## Searching for a wanted mean nearest-neighbour distance across crystals of space group P3m1

The task is to pick, from 10 crystals of space group P3m1, a crystal whose mean nearest-neighbour distance is 2.71 Å, give or take 0.03 Å. Each candidate is calculated in turn with PBEsol, using VASP 6.6.1.

To guide the search, we can use the mean atomic mass, which is known for all candidates. Here it is:

| candidate | mean atomic mass (u) |
|---|---|
| Pt7Rh3 | 167 |
| Ga2In2BiAs3 | 100 |
| CuAgBrCl | 72 |
| B2AsN | 28 |
| Mg6Te5Se | 72 |
| HgSiCS | 68 |
| Zn2Hg2As2BrCl | 100 |
| LuCuIN | 95 |
| FeCo3Pd2 | 74 |
| MgCdSeS | 62 |

Earlier results for crystals of space group P3m1 show that those with a higher mean atomic mass mostly have a larger mean nearest-neighbour distance as well. We can use this to guide our choice among the candidates. The first candidate is MgCdSeS. Its mean nearest-neighbour distance comes out as 2.52 Å. Since the value is too low, a crystal with a higher mean atomic mass is chosen next. This is FeCo3Pd2, with 74 u, and it gives 2.49 Å. Against our expectation, FeCo3Pd2 lands further from the target. This reminds us that the mean atomic mass is not the whole story. We carry on with the search. Since the value is too low, a crystal with a higher mean atomic mass is chosen next. This is Ga2In2BiAs3, with 100 u, and it gives 2.58 Å. Too low, so next comes Pt7Rh3 with a higher mean atomic mass of 167 u, giving 2.70 Å. This matches the target of 2.71 Å, so this crystal is the one we were looking for. The search took four runs.